Which of 8 films with (001) faces that contain boron has a surface energy of 2.252 J/m², within 0.060 J/m²? We calculate the surface energy with PET-MAD-S 1.6 in UPET 0.3.1, one candidate at a time.

Previous calculations supply the mean nearest-neighbour distance for all candidates, which the table shows.

```
candidate     crystal structure    film  mean nearest-neighbour distance (Å)
Co2MoB4(001)               Immm  18.5 Å                                 1.92
WB(001)                    Cmcm   6.2 Å                                 2.04
ThRu2B2(001)               Fddd  10.0 Å                                 2.19
ZrB12(001)                Fm-3m  11.1 Å                                 1.74
ScB12(001)                Fm-3m  11.1 Å                                 1.74
LaB12(001)                Fm-3m   7.6 Å                                 1.75
TaB(001)                   Cmcm   9.4 Å                                 2.08
Pd3B(001)                  Pnma   7.2 Å                                 2.08
```

The choice follows a trend seen in earlier results for films with (001) faces that contain boron. Those with a larger mean nearest-neighbour distance mostly have a lower surface energy.

1. First we calculate TaB(001), which gives a surface energy of 3.680 J/m².
2. That is too high, so we turn to a crystal with a larger mean nearest-neighbour distance: ThRu2B2(001), with 2.19 Å. It gives 2.242 J/m².

So this is the crystal we want. The search takes two runs in total.